Finding the strain along [001] under uniaxial stress that gives Cu4AuPd3 (Pmm2) the wanted mean nearest-neighbour distance

This section looks for the strain along [001] under uniaxial stress that brings the mean nearest-neighbour distance of Cu4AuPd3 (Pmm2) to 2.5219 Å within 0.0030 Å. Each run is a PBEsol calculation in Quantum ESPRESSO. Runs can only be done at the following settings: -3, -2, -1 and 0 %.

We start at 0 % and get 2.5822 Å.

The result so far is too high. Since stretching a crystal usually moves its atoms apart, the next run uses -2 %, which gives 2.5448 Å.

Fitting a straight line to the last two points gives about -3.2 %. The closest setting we can use is -3 %, with a result of 2.5230 Å.

That is close enough to 2.5219 Å, and the search ends after three runs.